**Finding the pressure that gives HfTiO4 (Pmmn) the wanted lattice parameter a**

The aim here is to find the pressure at which HfTiO4 (Pmmn) has a lattice parameter a of 3.40 Å, within 0.01 Å. The calculations use PET-MAD-S 1.6 in UPET. Runs exist for 0, 5, 10, 15 and 20 GPa and for no other settings.

We start at 0 GPa, which gives 3.44 Å. The value so far is too high. Since pressure usually shortens the lattice parameters, the next setting to try is 10 GPa, which gives 3.42 Å. From the last two runs, a linear estimate gives roughly 20.0 GPa. The next run is at 20 GPa, the nearest available, and gives 3.38 Å. The last two points, joined by a straight line, hit the target at about 15.0 GPa. At 15 GPa, the nearest setting on offer, the result is 3.40 Å. That result is within the tolerance, which ends the search.